### Selecting among crystals that contain aluminium by mean nearest-neighbour distance

Calculations with VASP at the r2SCAN level are applied to 12 crystals that contain aluminium, one at a time, to find a crystal whose mean nearest-neighbour distance is 2.85 Å within 0.04 Å.

Each candidate's mean atomic mass, known from the outset, is collected in the table that follows.

| candidate | mean atomic mass (u) |
|---|---|
| LuAl2InO6 (R3) | 44.0 |
| KHf2AlO6 (P4/mmm) | 51.9 |
| TiAl2Ag (P4/mmm) | 52.4 |
| TiAl3Pt (P3m1) | 64.8 |
| AlGa4As3N2 (R3m) | 55.9 |
| Al3Ni2 (P-3m1) | 39.7 |
| AlBPN (Cm) | 20.7 |
| Nb3AlCN3 (Pmm2) | 45.0 |
| Al4SbAs2P (I-4) | 51.3 |
| Sc2AlIn3N6 (P2/m) | 45.4 |
| AlAuPt2F12 (P-1) | 52.6 |
| KAlTe2 (I4/mcm) | 80.3 |

Earlier results for crystals that contain aluminium point to a common trend: where the mean atomic mass is higher, the mean nearest-neighbour distance is mostly larger as well. This relation guided the choice of candidates.

Al3Ni2 is taken as the first candidate and yields 2.42 Å. As the result falls short of the target, the search turns to a crystal with a higher mean atomic mass, namely AlGa4As3N2 (55.9 u), and obtains 2.17 Å. Against expectation, AlGa4As3N2 takes the search further from the target, showing that the mean atomic mass does not account for everything. As the result falls short of the target, the search turns to a crystal with a higher mean atomic mass, namely KAlTe2 (80.3 u), and obtains 2.86 Å. As this result meets the target within the tolerance, this crystal is the one being looked for, and the search was complete after three runs.